Which of 11 crystals of space group R3 has a Debye temperature of 368.4 K, within 10.0 K? We calculate the Debye temperature with SevenNet-l3i5 in SevenNet 0.13.0, one candidate at a time. For each candidate, the mean nearest-neighbour distance is already known from earlier calculations. The values are collected in the following table.

\begin{tabular}{lr}
\hline
candidate & mean nearest-neighbour distance (Å) \\
\hline
ScAlGaInO6 & 1.969 \\
AlFe3O6 & 1.948 \\
GaIn2BiO6 & 2.101 \\
Li2BiSbO6 & 2.057 \\
Mg2HfGeO6 & 1.977 \\
Ru4Si3Ge & 2.406 \\
GaIn5N6 & 2.092 \\
Mg2GeSnS6 & 2.471 \\
YScAl2O6 & 1.988 \\
HfTiCd2O6 & 2.038 \\
ScAlGaInS6 & 2.457 \\
\hline
\end{tabular}

Earlier results for crystals of space group R3 show that those with a larger mean nearest-neighbour distance mostly have a lower Debye temperature. We use this to guide the choice among the candidates.

1. First up is AlFe3O6. Its Debye temperature is 655.7 K.
2. That is too high, so next we take a crystal with a larger mean nearest-neighbour distance: Ru4Si3Ge, whose mean nearest-neighbour distance is 2.406 Å. It gives 347.0 K.
3. The result is below the target. We therefore move to a smaller mean nearest-neighbour distance and try GaIn5N6 (2.092 Å), which gives 389.1 K.
4. The result is above the target. We therefore move to a larger mean nearest-neighbour distance and try GaIn2BiO6 (2.101 Å), which gives 365.1 K.

With that, this crystal meets the target of 368.4 K, and no further candidates need checking.